### Searching crystals that contain zinc for a given band gap

Among 12 crystals that contain zinc, the search looks for one with a band gap of 3.18 eV (within 0.10 eV). Each candidate is calculated separately with r2SCAN in Quantum ESPRESSO 7.5. The calculations use structures that had first been relaxed with PBE.

Below, the candidates are listed with their mean atomic mass, which did not need to be calculated for the search.

```
candidate            mean atomic mass (u)
ZnAl (Cm)                              46
MgZnCdO3 (P3m1)                        42
Zn3HgS4 (P3m1)                         66
Mg2Zn2HgO5 (R3m)                       46
ZnCdO2 (P4/mmm)                        52
Zn2CdHgS4 (P3m1)                       72
MgZn2CdS4 (P3m1)                       49
ZnBeO2 (P3m1)                          27
Mg3ZnO4 (P4/mmm)                       25
MgSc4ZnN4F4 (F-43m)                    29
MgZn5O6 (P3m1)                         37
ZnAg (CsCl type)                       87
```

Among crystals that contain zinc, earlier results suggest that the band gap mostly falls as the mean atomic mass rises. The search uses this to choose the next candidate.

The search starts with ZnCdO2, whose band gap turns out to be 0.00 eV.

That is below the target. The next candidate therefore has a lower mean atomic mass: Mg3ZnO4, at 25 u, which gives 3.20 eV.

With this result the search is complete. It took two runs in total.